### Finding the share of Ag replaced by Li at which AgCl (rock salt) reaches a given density

AgCl (rock salt): which share of Ag replaced by Li gives a density of 3.85 g/cm³, to within 0.20 g/cm³? Calculations with r2SCAN+D3(BJ) in VASP should answer this. The available settings are 0, 25, 50, 75 and 100 %. No runs are possible between or beyond them.

Began at 0 % and got 5.72 g/cm³. An end setting was used first and its value is too high. Only one side is left to search, and 25 % comes next, with 4.85 g/cm³. A straight line through the last two runs reaches the target at about 54 %. Nearest available setting is 50 %, which gives 3.97 g/cm³. 3.97 g/cm³ at 50 % meets the target of 3.85 g/cm³. Done in three runs.